Which thickness of a hydrogen-capped film with (001) faces gives SiGe (Pmma) the wanted minimum direct gap

The minimum direct gap of SiGe (Pmma) was to be brought to 1.790 eV, within 0.060 eV, by choosing the thickness of a hydrogen-capped film with (001) faces. Each run used LDA in VASP. The crystal structures had been relaxed with PBEsol before these calculations. Runs were possible only at 5.5, 11.1, 16.6 and 22.2 Å.

Run 1 was made at 16.6 Å and gave 0.698 eV. The value was below the target. With a single run the direction was unknown, so a second run followed at 22.2 Å, giving 0.583 eV. The direction was wrong, so the search turned to 11.1 Å, which gave 1.001 eV. The value approached the target without reaching it, so 5.5 Å was tried next. It returned 1.752 eV. This was close enough to 1.790 eV to end the search. In total it took four runs.